Among 8 crystals that contain lead, a crystal with a longitudinal speed of sound of 3.83 km/s, within 0.09 km/s, was sought. Candidates were calculated one after another with SevenNet-l3i5 in SevenNet. Before the search, the mean nearest-neighbour distance of every candidate was available from earlier work, and these values were tabulated as follows.

```
candidate,mean nearest-neighbour distance (Å)
TaRuPb2O6 (Fm-3m),2.1778
ZnRePb2O6 (Fm-3m),2.1317
TiSnPb2O6 (Amm2),2.0433
Ca3La3Pb2 (R-3m),3.5880
CdPb2Te3 (P-3m1),3.1802
SnPb3Te3S (P4/mmm),3.1055
TaAlPb2O6 (Pmm2),2.1078
BaSrPb2O6 (P4/mmm),2.3317
```

Earlier results for crystals that contain lead showed that those with a larger mean nearest-neighbour distance mostly had a lower longitudinal speed of sound, and this guided the choice of candidates. First, Ca3La3Pb2 was calculated, with a result of 2.89 km/s. Since the result was too low, the next candidate was chosen with a smaller mean nearest-neighbour distance. This was SnPb3Te3S (3.1055 Å), which gave 3.01 km/s. The result was too low. A candidate with a smaller mean nearest-neighbour distance was therefore chosen, BaSrPb2O6 at 2.3317 Å, and it gave 4.91 km/s. No candidate was found to meet the requirement. From the computed values and the search rule, the mean nearest-neighbour distance of the wanted crystal was expected to lie between 2.3317 Å and 3.1055 Å. None of the candidates not yet calculated fell there. The best result remained 3.01 km/s, obtained for SnPb3Te3S, after three runs in total.